# Which of the crystals of three elements has the wanted minimum direct gap?

We looked for a crystal among 13 crystals of three elements whose minimum direct gap is 0.709 eV, with a tolerance of 0.050 eV. Each candidate was calculated in turn with revPBE in VASP 6.6.1.

Earlier calculations give us the formation energy of each candidate, listed in the following table.

```
candidate        formation energy (eV/atom)
ScGaN2 (C2/m)                       -0.7626
Zn5PbS6 (P3m1)                      -0.6544
Mg4TeS3 (Cm)                        -1.2119
VTlC2 (R3m)                          0.9307
Zn5CdS6 (P3m1)                      -0.7147
ScAlN2 (C2/m)                       -1.3029
Al2SbAs (P-4m2)                     -0.3073
CdPb3S4 (Pmmm)                      -0.4613
ScBiN2 (C2/m)                       -0.3221
YScN2 (C2/m)                        -1.6205
MgSiO3 (R3c)                        -2.4253
VAlC2 (R3m)                          0.0867
Zn5SnS6 (P3m1)                      -0.6327
```

For crystals of three elements, a higher formation energy usually goes along with a smaller minimum direct gap, based on earlier results. This helped us choose the next candidate. For Mg4TeS3, our first candidate, we get a minimum direct gap of 1.973 eV. The value is above the target, so we picked Al2SbAs, which has a higher formation energy (-0.3073 eV/atom). Its result is 0.716 eV. This crystal fits the target of 0.709 eV, and the search ends after two runs.